Calculations with PBEsol in GPAW 26.7.0 are used to locate the thickness of a hydrogen-capped film with (110) faces at which C (diamond) has a minimum direct gap of 2.337 eV, within 0.020 eV. Calculations are available only at 5, 10.1, 15.1 and 20.1 Å.

The search starts at 15.1 Å, where the result is 2.022 eV. A value below the target after one run leaves the direction open, so the next run is placed at 5 Å. The result is 2.342 eV. This lies within the tolerance, and the search ends after two runs.